**Finding the biaxial strain in the (0001) plane that gives AlGaIn2O6 (P-6m2) the wanted minimum direct gap**

The task here is to find the biaxial strain in the (0001) plane at which AlGaIn2O6 (P-6m2) has a minimum direct gap of 2.031 eV, allowing 0.010 eV either way. The calculations use PW91 in ABINIT. For the structures themselves I relied on a prior relaxation with PBEsol. The settings at which I am able to carry out runs are 0, +1.2, +2.4 and +3.6 %.

I start with a run at 0 % and obtain 2.198 eV.

My first run used a setting at the end of the range, and its value came out too high. Only settings on one side remain, so I try +2.4 % next, which gives 2.028 eV.

That meets the tolerance, and the search is complete.

If I interpolate between the runs, the value of exactly 2.031 eV lies at about +2.36 %.